Films with (100) faces that contain oxygen screened by electron affinity

With PBE in GPAW 26.7.0, 13 films with (100) faces that contain oxygen are calculated one at a time until an electron affinity within 0.090 eV of 1.898 eV is found.

The band gap of each candidate is known from earlier calculations and is listed below.

```
candidate        crystal structure                    film  band gap (eV)
LaTi2TaO8(100)               I-4m2                   7.1 Å          3.121
SrBiBrO2(100)                 Cmcm                   5.9 Å          2.385
Zr2Ti2SeO7(100)                  –  8 Å, Se at the surface          2.489
Ti2O3(100)                    Pnma                   3.9 Å          0.505
Ga2O3(100)                    C2/m                  12.1 Å          1.905
ZrO2(100)                 I4_1/amd                  10.1 Å          3.689
MgO(100)                  P4_2/mnm                   5.6 Å          3.837
Si3Se2O4(100)                    –  8 Å, Se at the surface          3.424
NaAuO2(100)                   C2/m                   6.0 Å          1.125
KLaTi2O6(100)                I-42m                  11.1 Å          2.410
BaSeO4(100)                   Pnma                   4.6 Å          3.985
Zr3Ti2O10(100)                   –  9 Å, Ti at the surface          1.674
YCrO3(100)                    Pnma                   8.4 Å          0.518
```

For films with (100) faces that contain oxygen, previous results show that the electron affinity is mostly smaller where the band gap is larger. The next candidate is chosen with this in mind.

Ga2O3(100) is calculated first, giving an electron affinity of 5.254 eV. Too high. Moving to a larger band gap, the search takes MgO(100), whose band gap is 3.837 eV, and obtains 1.897 eV. The crystal sought has thus been found, and the search is complete.